Question: at which pressure does the maximum zone-centre phonon frequency without LO shift of ZnHgS2 (R3m) reach 347.1 cm⁻¹, within 2.0 cm⁻¹? Answered by calculations with PBE in VASP. Given: calculations can be carried out at 0, 2, 4 and 6 GPa and at no intermediate or further setting.

At 2 GPa, the first run gives 321.0 cm⁻¹.

Below the target, with no direction known from a single run. Run 2, at 6 GPa: 347.3 cm⁻¹. This is close enough to the target, and the search ends here after two runs.